# Determination of the share of Te replaced by Se at which ZnTe (zinc blende) attains a specified mean nearest-neighbour distance

Calculations with PBE, carried out in VASP 6.6.1, were used to determine the share of Te replaced by Se at which the mean nearest-neighbour distance of ZnTe (zinc blende) equals 2.68 Å within 0.01 Å. Calculations are available only at the following settings: 0, 25, 50, 75 and 100 %.

The run at 75 %, the first of the series, gives 2.52 Å. Being too low, the result calls for a second run. With no direction known from one run, 50 % is chosen, giving 2.55 Å. The change was in the correct direction but too small, so the search continues to 25 %, which gives 2.58 Å. The direction was correct, but the target was not yet reached. At 0 %, the result is 2.68 Å. The search therefore ends, having required four runs in total.